The task is to find, among 11 crystals that contain arsenic, one with an effective electron mass of 0.21 mₑ within 0.02 mₑ. Candidates are calculated one by one with PBEsol in SIESTA. The crystal structures were relaxed with r2SCAN beforehand.

The table gives the band gap of the candidates, known from earlier calculations.

```
candidate     structure  band gap (eV)
Ba2TaAsO6         Fm-3m          2.299
TaNb2AsO10           Pm          1.301
TaAsO4            P-4m2          0.499
Ga8As5P3             P2          1.040
Ca8BiAs3O2         Amm2          1.186
BaMg2AsP           P4mm          1.108
Zn2Ge2SbAsP2         P1          0.500
Al6Sb4AsP            Pm          0.553
Rb3Ag3As2          R-3m          1.381
Al8As5P3             P2          1.299
AlInAs2           P-4m2          0.789
```

Among crystals that contain arsenic, a larger band gap has mostly gone with a larger effective electron mass in earlier results, and the search uses this as a guide.

First comes AlInAs2. Its effective electron mass is 0.06 mₑ. The result is too low. A crystal with a larger band gap follows, BaMg2AsP at 1.108 eV, and gives 0.32 mₑ. Drawing a straight line through the last two results gives a band gap of about 0.973 eV. Ga8As5P3, with 1.040 eV, lies nearest and yields 0.06 mₑ. The search ends without a match. From the results so far and the rule that guided the search, the wanted crystal should have a band gap between 1.040 eV and 1.108 eV, yet no untried candidate falls in that range. The closest result was 0.32 mₑ, for BaMg2AsP.